Which of 11 point defects in crystals that contain hafnium has a change in volume per atom of -1.397 %, within 0.100 %? The change in volume per atom is calculated for one candidate at a time. The calculations use PBE+D3(BJ) in VASP.

The table below shows the distance to the site's neighbours for each candidate. These values come from earlier calculations.

```
candidate    crystal structure                      defect  mean distance to neighbours (Å)
HfS2                 CdI2 type                      25% Cl                           2.6181
ZrHf2Te2Se4               C2/m                    12.5% Sb                           2.8836
ZrHfSnSe6                 P3m1  Te-doped, cell of 36 atoms                           2.8749
HfTi4Se10                P-3m1                      10% Sb                           2.8935
Hf4Te3Se5                   Cm                       10% P                           2.5393
Hf3ReS8                  P-6m2  Sb-doped, cell of 36 atoms                           2.6704
ZrHfSeS3                  P3m1  As-doped, cell of 24 atoms                           2.7392
Hf2TeSe3                  P3m1   I-doped, cell of 24 atoms                           2.9394
Hf2TiS6                   C2/m  Cl-doped, cell of 27 atoms                           2.6195
ZrHfTi2Se8                P2/m   P-doped, cell of 24 atoms                           2.5482
HfTeSe                    P3m1  Cl-doped, cell of 27 atoms                           2.6764
```

Among point defects in crystals that contain hafnium, a larger distance to the site's neighbours mostly goes with a larger change in volume per atom. Earlier results show this. We use it to pick the next candidate. First comes Hf4Te3Se5 with 10% P. Its result is -2.117 %. Too low. The next candidate needs a larger distance to the site's neighbours. That is Cl-doped Hf2TiS6, at 2.6195 Å. Its result is 0.527 %. Use a straight line through the two latest results. It suggests a distance to the site's neighbours of about 2.5611 Å. The nearest candidate left is P-doped ZrHfTi2Se8, at 2.5482 Å. It gives -1.629 %. The value is too low. The next crystal, HfS2 with 25% Cl, has a larger distance to the site's neighbours: 2.6181 Å. It gives -1.383 %. The value lies within the tolerance. The crystal we wanted has been found.